**Choosing the biaxial strain in the (001) plane that gives ZnTe (zinc blende) its target minimum direct gap**

The minimum direct gap of ZnTe (zinc blende) is to be brought to 1.02 eV, within 0.01 eV, by choosing the biaxial strain in the (001) plane. Each run is an LDA calculation in FLEUR. Before these calculations, the structures were relaxed with PBEsol. The available settings are -0.8, 0, +0.8 and +1.6 %. Runs cannot be performed anywhere else.

At -0.8 % the result is 1.10 eV. The first run, at the outermost setting, gave a value that is too high. With that, the search can only move in one direction. Next comes +0.8 %, with a result of 1.02 eV. That is close enough to the target, so we stop here.